The aim is to find the biaxial strain in the (001) plane at which the in-plane stress of Al3Ni9C (P4/mmm) reaches -2.946 GPa, within 0.600 GPa. This is determined by calculations with PBE in VASP. Calculations are available only at the following settings: -2.4, -1.2, +1.2 and +2.4 %.

A first calculation at +1.2 % gives 2.687 GPa.

It is known that more stretching needs more tensile stress. As the value was too high, the search moved to -1.2 %, and the result was -3.021 GPa. This is within the tolerance, and the search was stopped after two runs.